## Finding the pressure that gives VO2 (P4_2/mnm) a target lattice parameter a

We want the pressure at which VO2 (P4_2/mnm) has a lattice parameter a of 4.48 Å, to within 0.01 Å. The runs use LDA in VASP. The available settings are 0, 2.5, 5 and 10 GPa. There are no runs at any other setting.

The first run is at 0 GPa and gives 4.53 Å. Current value: too high. The physics says that pressure usually shortens the lattice parameters, so the next setting is 5 GPa, and it yields 4.51 Å. On a straight line through the last two results, the target sits at about 12.5 GPa. At 10 GPa, the nearest setting, we get 4.48 Å. Inside the tolerance. The search finishes after three runs.